### Adjusting biaxial strain in the (001) plane to reach a chosen volume per atom in PbTiO3 (P4mm)

The question addressed is which biaxial strain in the (001) plane gives PbTiO3 (P4mm) a volume per atom of 12.889 Å³ to within 0.020 Å³. The answer comes from a series of PBEsol calculations in the unnamed code. Runs are possible only at the following settings: -2, -1, 0, +1 and +2 %.

Starting at 0 %, the workflow obtains 12.695 Å³. As the result is too low and the direction of change is not yet known, the workflow tries -1 % next and obtains 12.900 Å³.

With this, the target of 12.889 Å³ is met within the tolerance, and no further runs are needed. Interpolation between the runs gives about -0.95 % as the setting for exactly 12.889 Å³.